**Finding the right strain along [1-100] under uniaxial stress for a chosen volume per atom in Ge5Sn3 (P3m1)**

At which strain along [1-100] under uniaxial stress does the volume per atom of Ge5Sn3 (P3m1) reach 27.352 Å³, within 0.010 Å³? Calculations with GFN1-xTB in tblite can answer this. Runs were possible at a fixed set of settings only. These were -1, 0, +1 and +2 %.

At -1 %, the calculation gives 27.186 Å³. The current value is too low. Here the physics helps, since stretching a crystal usually gives it more volume. The next setting is therefore +1 %. It gives 27.359 Å³. The value is within the tolerance. No further runs are needed.